At what thickness of a film with (11-20) faces does the band gap of CdS (NiAs type) reach 1.07 eV, within 0.04 eV? Calculations with PBE in GPAW 26.7.0 are used to answer this. The settings open to calculation are restricted to 3.8, 7.6, 11.5 and 15.3 Å.

The initial run is made at 7.6 Å and gives 1.55 eV.

Since the result is too high and its trend with the setting is not yet known, a further run follows at 15.3 Å, with 1.06 eV. This falls within the tolerance of the target, so the search ends.